Among 12 crystals of space group P-3m1, a crystal with an elastic constant C12 of 32.7 GPa ± 5.0 GPa is sought. Candidates are calculated one after another using VASP 6.6.1 at the PBEsol level.

The following values of volume per atom were taken from earlier calculations on the candidates.

```
candidate   volume per atom (Å³)
Cs2NaI3                   47.134
TiNbC2                    11.074
Ba3ZrPb2O9                15.358
Pb3TeSe2                  30.002
Y3Sc2InN6                 12.954
AgAuSn2                   22.529
Na2PdC2                   17.944
HfTaN2                    11.154
YAl2InO6                  11.299
La2SeO2                   20.110
BaMg2Bi2                  33.296
TiNb2C3                   10.652
```

Earlier results for crystals of space group P-3m1 show that those with a larger volume per atom mostly have a lower elastic constant C12. This is used to guide the choice of candidates.

HfTaN2 was calculated first and yielded 152.7 GPa.

As the last result is too high, BaMg2Bi2, with a larger volume per atom (33.296 Å³), was calculated next and gave 21.1 GPa.

A linear estimate from the last two points places the target near a volume per atom of 31.344 Å³. The closest remaining candidate is Pb3TeSe2, at 30.002 Å³, which yielded 24.8 GPa.

A straight line through the last two results put the target at a volume per atom of about 22.969 Å³. Of the remaining candidates, AgAuSn2 came nearest (22.529 Å³) and gave 78.2 GPa.

The range from 22.529 Å³ to 30.002 Å³ is indicated for the volume per atom of the wanted crystal by the results so far and by the rule used to guide the search. No untried candidate is found in that range, so the search is closed without a result. The closest value obtained was that of Pb3TeSe2, 24.8 GPa.